Among 9 crystals that contain gallium, one with a minimum direct gap of 2.219 eV, within 0.050 eV, is wanted. Calculations with r2SCAN+rVV10 in VASP 6.6.1 treat one candidate at a time. Before these calculations, the structures were relaxed with HSE06.

The mean atomic mass of every candidate is already known. The table lists it.

```
candidate         mean atomic mass (u)
GaAgTe2 (I-42d)                  108.2
AlGaTeS2 (Pmm2)                   57.7
Ga2S3 (Cc)                        47.1
LaGaAu2O4 (C2/m)                  83.3
AgGaS2 (I-42d)                    60.4
Ga3PN2 (Cmc2_1)                   44.7
Sc3Al4GaN8 (Cm)                   26.5
Ga3AsN2 (Cmc2_1)                  52.0
Ga3SbN2 (Cmc2_1)                  59.8
```

Among crystals that contain gallium, a higher mean atomic mass has in earlier results mostly gone together with a smaller minimum direct gap. The search draws on this tendency.

The search starts with GaAgTe2. The result is 0.703 eV.

Since the value is too low, the next candidate should have a lower mean atomic mass. For AgGaS2 (60.4 u), the result is 1.485 eV.

The value lies below the target. A lower mean atomic mass is called for, and Ga3PN2, at 44.7 u, gives 2.236 eV.

This value is close enough to the target of 2.219 eV. The search among the crystals ends here.